This section searches 15 crystals that contain nitrogen for one with a longitudinal speed of sound of 7.83 km/s within 0.10 km/s. Each candidate's longitudinal speed of sound is calculated in turn with PBE, using VASP 6.6.1.

The candidates, with their previously known mean atomic masses, are these:

| candidate | mean atomic mass (u) |
|---|---|
| WMoSiN (Pmm2) | 80.47 |
| Sc3InN4 (P4/mmm) | 38.21 |
| ScInN2 (P-4m2) | 46.95 |
| YScInN3 (I4mm) | 48.45 |
| LuYN2 (P4/mmm) | 72.97 |
| Al2Ga3InP3N3 (P31m) | 42.74 |
| Nb3MoN4 (Pm-3m) | 53.84 |
| ZrWN (P3m1) | 96.36 |
| Sc4CN3 (Pm-3m) | 29.23 |
| Sc2InN3 (Immm) | 41.13 |
| TaW2CN2 (Amm2) | 98.11 |
| B4P3N (P-43m) | 18.77 |
| ScAl2GaN4 (P3m1) | 28.08 |
| YAlIn2N4 (Cm) | 50.19 |
| ScAl2GaN4 (Pm) | 28.08 |

The choice is guided by earlier results for crystals that contain nitrogen, in which a higher mean atomic mass usually accompanies a lower longitudinal speed of sound. Starting with YAlIn2N4 gives a longitudinal speed of sound of 5.95 km/s. Since the result is below the target, B4P3N is chosen next for its lower mean atomic mass of 18.77 u. Its result is 11.86 km/s. Drawing a straight line through the two latest results gives a mean atomic mass of about 40.20 u. Sc2InN3, with 41.13 u, is the nearest of those remaining and gives 7.76 km/s. With this the search is complete after three runs: this is the crystal required.